Which of 13 crystals that contain aluminium has a Fermi velocity of 9.2 ×10⁵ m/s, within 0.5 ×10⁵ m/s? We calculate the Fermi velocity for one candidate at a time with SCAN in GPAW 26.7.0. The crystal structures had been relaxed beforehand with PBE.

The candidates and their known mean atomic mass are as follows.

| candidate | structure | mean atomic mass (u) |
|---|---|---|
| AlCo | CsCl type | 43.0 |
| Al2Ga | CdI2 type | 41.2 |
| VAl | P4/mmm | 39.0 |
| AlNiCu | P3m1 | 49.7 |
| TiAl | P4/mmm | 37.4 |
| Al2CuAg | Heusler | 56.3 |
| AlIn | P4/mmm | 70.9 |
| Cr2Al | I4/mmm | 43.7 |
| Al2Sn | CdI2 type | 57.6 |
| Al2CuRh | Heusler | 55.1 |
| Al3Cu | P4/mmm | 36.1 |
| AlCuO2 | P3m1 | 30.6 |
| GaAlAs2 | P4/mmm | 61.6 |

For crystals that contain aluminium, a higher mean atomic mass has mostly gone along with a higher Fermi velocity in earlier results. That trend guides which candidate to try. The first candidate is AlCo, with a Fermi velocity of 3.0 ×10⁵ m/s. The last result is too low, which points to a crystal with a higher mean atomic mass. For Al2Sn, with 57.6 u, we get 14.1 ×10⁵ m/s. The last two results, joined by a straight line, suggest a mean atomic mass of about 51.2 u. The closest remaining match is AlNiCu, with 49.7 u, giving 5.1 ×10⁵ m/s. A linear estimate from the last two results points to a mean atomic mass near 53.3 u. The nearest remaining candidate is Al2CuRh, at 55.1 u, which yields 8.8 ×10⁵ m/s. This is the crystal we were looking for, so the search stops here.